Here there are 14 crystals that contain nitrogen, and the goal is the one whose Debye temperature comes to 426 K, within 20 K. Each candidate is calculated separately with r2SCAN, using the unnamed plane-wave code. We already know the mean atomic mass of all the candidates:

```json
[
  {"candidate": "W2N (P-31m)", "mean atomic mass (u)": 127},
  {"candidate": "YSc4InN6 (Cm)", "mean atomic mass (u)": 39},
  {"candidate": "Si3N4 (I-43d)", "mean atomic mass (u)": 20},
  {"candidate": "TiNb2N3 (P-6m2)", "mean atomic mass (u)": 46},
  {"candidate": "InAlN2 (P3m1)", "mean atomic mass (u)": 42},
  {"candidate": "ZrTi3N2 (Amm2)", "mean atomic mass (u)": 44},
  {"candidate": "Zr2HfTiN4 (P4/mmm)", "mean atomic mass (u)": 58},
  {"candidate": "WN (NiAs type)", "mean atomic mass (u)": 99},
  {"candidate": "MgHfN2 (P3m1)", "mean atomic mass (u)": 58},
  {"candidate": "HfV3N4 (P4/mmm)", "mean atomic mass (u)": 48},
  {"candidate": "Sc5GaN6 (P-3m1)", "mean atomic mass (u)": 32},
  {"candidate": "ZrHfTi2N4 (I-4m2)", "mean atomic mass (u)": 53},
  {"candidate": "ZrHf3N4 (Pm-3m)", "mean atomic mass (u)": 85},
  {"candidate": "AlGa2In3N6 (P3m1)", "mean atomic mass (u)": 50}
]
```

Earlier results for crystals that contain nitrogen show that a higher mean atomic mass mostly goes with a lower Debye temperature, and we use that to pick the next candidate.

The first calculation is for ZrHf3N4, and the result is 537 K. The value lies above the target. A crystal with a higher mean atomic mass should help, so WN (99 u) is next, giving 421 K. With that result, close to 426 K, this crystal is the one the search was looking for.